We looked for the biaxial strain in the (100) plane at which AlInP2 (P-4m2) has a band gap of 2.568 eV, to within 0.020 eV, using GLLB-SC in GPAW. All calculations started from structures that had been relaxed with PBEsol. Only the settings 0, +0.8, +1.6 and +2.4 % were available for the runs.

Starting at 0 %, we obtained 2.660 eV.

After the first run at the end of the range gave too high a value, the only settings left were on one side of it. We ran +1.6 % next. The result was 2.456 eV.

A straight line through the last two runs reached the target at about +0.72 %. The nearest available setting was +0.8 %, which gave 2.556 eV.

This was close enough to 2.568 eV, which ended the search after three runs.